Search among 10 crystals of four elements for a static permittivity of 8.8, tolerance 0.8. Each candidate run separately with PBE in VASP. The table lists the band gap for each candidate. These values come from earlier calculations.

```
candidate   structure  band gap (eV)
KLi2AgF4          I-4          2.641
Sc2SnPbO6         R-3          3.037
BaMgTi2O6        Pmm2          2.562
ScAlInN3        P-3m1          0.991
SrTi2PbO6        Pmm2          2.209
Al3GaAs2P2         Pm          1.488
Li4H3BrO3      P2_1/m          4.564
K2Ca2AsP         P4mm          1.472
CsNaICl           R3m          3.512
LiCdPO4           I-4          3.145
```

Earlier results on crystals of four elements: as the band gap rises, the static permittivity mostly falls. A larger band gap usually means a lower static permittivity. This guides which candidate to try.

First calculation, LiCdPO4: 6.4. Too low a result points to a smaller band gap, and KLi2AgF4, at 2.641 eV, is calculated next, yielding 8.8. This is the one. We stop here.